Finding a target effective hole mass among crystals of four elements

I tried to identify which of 13 crystals of four elements has an effective hole mass matching 2.121 mₑ within 0.080 mₑ. For this I ran PBEsol calculations in VASP 6.6.1, one candidate at a time. From earlier calculations, I already knew the band gap of each candidate. These values are listed here:

| candidate | structure | band gap (eV) |
|---|---|---|
| Th4Se3SO4 | I4mm | 0.67 |
| KLaZnH6 | P3m1 | 1.35 |
| Zn3CdSe2S2 | R3m | 1.21 |
| BaSnNCl | R3m | 1.47 |
| Zr2HfSiO8 | I-42m | 4.01 |
| Na2CdSiS4 | I-42m | 1.81 |
| AlGa5As4P2 | R3 | 0.82 |
| Sc5GaIn2N8 | Cm | 1.02 |
| SrLa3As3S | P-6m2 | 0.62 |
| SrLa2TiO6 | R32 | 2.23 |
| ZrSiGe2O6 | Pmm2 | 1.61 |
| Mg7HgTe2S6 | P3m1 | 0.40 |
| Cd4TeSeS2 | I-4 | 0.66 |

I chose the next candidate based on earlier results for crystals of four elements, where a larger band gap usually comes with a larger effective hole mass.

I began the search with Zn3CdSe2S2 and obtained 0.263 mₑ.

Because the result was too low, I looked for a larger band gap and chose SrLa2TiO6 at 2.23 eV. I got 3.756 mₑ.

From a linear estimate based on the last two results, the target should lie near a band gap of 1.75 eV. The closest remaining candidate was Na2CdSiS4, at 1.81 eV, which gave 1.261 mₑ.

In the end, the search gave no crystal in the range I needed. My results and the search rule placed the wanted band gap between 1.81 eV and 2.23 eV, and none of the candidates still open to me has a value there. The nearest result I obtained belongs to Na2CdSiS4, with 1.261 mₑ.